Among 10 crystals that contain carbon, we look for an effective hole mass of 0.694 mₑ with a tolerance of 0.050 mₑ. The effective hole mass of each candidate is calculated with r2SCAN+rVV10 in the unnamed plane-wave code, one at a time.

The following table gives the minimum direct gap of the candidates, taken from earlier calculations.

| candidate | structure | minimum direct gap (eV) |
|---|---|---|
| ZrSi6C7 | R3m | 1.229 |
| H3C4S2NO | P-1 | 1.317 |
| HfSi5C6 | P3m1 | 1.568 |
| H8C16S3 | P2_12_12_1 | 3.041 |
| Te2C | Pa-3 | 1.481 |
| CS2 | Pnma | 3.229 |
| H4SeC7 | Pbca | 2.683 |
| Te2C | Pnma | 1.065 |
| Li4TiCO6 | C2 | 4.650 |
| AgCNO | Cm | 2.571 |

Earlier results for crystals that contain carbon show that those with a larger minimum direct gap mostly have a larger effective hole mass. This rule guides the choice of the next candidate.

1. Starting with CS2, we obtain 1.531 mₑ.
2. Too high. Following the rule of thumb, we pick AgCNO, with a smaller minimum direct gap of 2.571 eV. The result is 1.575 mₑ.
3. AgCNO gives a result further from the target, although the rule of thumb suggested otherwise. Other factors besides the minimum direct gap play a role. The search continues. To lower the result, we choose a smaller minimum direct gap. The candidate HfSi5C6 (1.568 eV) gives 0.746 mₑ.
4. From the last two results, a straight line points to a minimum direct gap near 1.505 eV. Te2C (Pa-3) is nearest among those left, with 1.481 eV, and gives 0.663 mₑ.

So the answer is Te2C (Pa-3), with 0.663 mₑ, found after four runs.